Setting the density of Pb2TeS (P4/mmm) through control of strain along [100] under uniaxial stress

At which strain along [100] under uniaxial stress the density of Pb2TeS (P4/mmm) reaches 7.566 g/cm³, within 0.005 g/cm³, is determined below by a series of PBE calculations in GPAW. The available runs are restricted to the settings -1.5, -0.75, 0, +0.75 and +1.5 %.

The first run, at -0.75 %, gives 7.598 g/cm³.

It is known that stretching a crystal usually lowers its density. With the present value too high, the appropriate next setting is 0 %, and it gives 7.575 g/cm³.

The last step moved in the right direction but not far enough. The next run, at +0.75 %, goes further and gives 7.552 g/cm³.

The results for 0 % and +0.75 % enclose the target of 7.566 g/cm³, but both miss it by more than the tolerance, and no other setting lies between them. The best available result is 7.575 g/cm³, for 0 %. A linear estimate puts the target at about +0.29 %.

The following table summarises every run in the order in which it was carried out.

```
strain (%)  density (g/cm³)
-0.75                 7.598
0                     7.575
0.75                  7.552
```